Here we search 11 crystals of space group Pmmm that contain palladium for a minimum optical phonon frequency of 92.45 cm⁻¹, allowing 2.00 cm⁻¹. The calculations use EAM in LAMMPS and treat one candidate at a time. Before starting, it helps to recall the bulk modulus of the candidates, known from earlier calculations:

| candidate | bulk modulus (GPa) |
|---|---|
| FeCo2Pd | 167.29 |
| NiPdPt2 | 248.18 |
| Fe2Ni4PdPt | 167.31 |
| Co3Ni7PdPt | 180.82 |
| Ni2PdPt | 196.77 |
| FeCoNiPd | 155.34 |
| Co2NiPd | 166.41 |
| CoNiPdPt | 209.51 |
| CoNi4PdPt2 | 201.00 |
| CoNiPd2 | 173.71 |
| FePd2Pt3 | 256.87 |

For crystals of space group Pmmm that contain palladium, earlier results suggest a simple trend: the bulk modulus and the minimum optical phonon frequency tend to move in opposite directions, so a higher bulk modulus mostly means a lower minimum optical phonon frequency. We let this trend guide the search. The first candidate is Co2NiPd, and its minimum optical phonon frequency comes out as 115.07 cm⁻¹. That lies above the target, so we look for a higher bulk modulus. The choice is Ni2PdPt, whose bulk modulus is 196.77 GPa, and the result is 82.27 cm⁻¹. From a linear estimate based on the last two runs, the target should lie at a bulk modulus near 187.35 GPa. The closest candidate left is Co3Ni7PdPt, with 180.82 GPa. Its result is 83.88 cm⁻¹. This is too low, so we turn to a crystal with a lower bulk modulus: CoNiPd2, whose bulk modulus is 173.71 GPa. It gives 92.21 cm⁻¹. Since this falls within the tolerance, this crystal is the answer, found after four runs.